## Finding the thickness of a film with (001) faces that gives WSi2 (I4/mmm) a target density of states near the Fermi level

To find the thickness of a film with (001) faces at which WSi2 (I4/mmm) has a density of states near the Fermi level of 0.609 states/eV per atom (within 0.030 states/eV per atom), I ran a series of PBE calculations in ABINIT 10.8.3. Runs are possible at 3.9, 7.9, 11.8 and 15.7 Å and at no other settings.

At 15.7 Å, the calculation gives 0.375 states/eV per atom.
An extreme setting was used first, and the value it produced is too low. The remaining options are all on one side, so the next run is at 11.8 Å, with the result 0.525 states/eV per atom.
That moved toward the target without reaching it. Continuing in the same direction to 7.9 Å gave 0.593 states/eV per atom.
The result is within the tolerance, which ends the search after three runs.